**Finding the share of Ge replaced by Si that gives Ge2N2O (Cmc2_1) a target mean nearest-neighbour distance**

Which share of Ge replaced by Si brings the mean nearest-neighbour distance of Ge2N2O (Cmc2_1) to 1.6861 Å, give or take 0.0030 Å? The answer comes from MACE-MPA-0 calculations in MACE. The data set covers 0, 25, 50, 75 and 100 % and no intermediate settings.

The first run, at 0 %, gives 1.8038 Å. With the first run at an extreme setting and a result above the target, there is no room to go further out. The search continues with 25 % and obtains 1.7447 Å. By a linear estimate from the last two runs, the target lies at about 50 %. Running at 50 %, the nearest available setting, gives 1.7067 Å. The last two runs, joined by a straight line, point to about 64 %. The nearest setting available is 75 %, and it gives 1.6912 Å. That step moved in the right direction without reaching the target. A run at 100 %, further on, gives 1.6768 Å. Although the target of 1.6861 Å lies between the results for 75 % and 100 %, no available setting reaches it within the tolerance. These two settings are neighbours. The closest result belongs to 75 %, at 1.6912 Å, and interpolating linearly gives about 84 % for the target.